Among 8 crystals of space group I4_1md, one is sought whose band gap equals 1.0 eV within 0.1 eV. The candidates are calculated one after the other with HSE06 in VASP 6.6.1. All calculations use crystal structures that had previously been relaxed with PBE.

Already known for all candidates is the mean atomic mass, listed in the table below.

```
candidate  mean atomic mass (u)
TiGeO4                    30.75
B2TeS2                    42.67
Ba2S3                     74.17
NbN                       53.46
TaN                       97.48
Ba2Te3                   131.49
GeSnO4                    42.56
TiSnO4                    38.43
```

The choice is guided by earlier results for crystals of space group I4_1md: where the mean atomic mass is higher, the band gap mostly takes a smaller value.

1. Starting with GeSnO4, the calculated band gap is 2.5 eV.
2. The value is too high. Taking TaN next, whose mean atomic mass is 97.48 u and thus higher, gives 1.0 eV.

This crystal is therefore the one sought, and the search ends.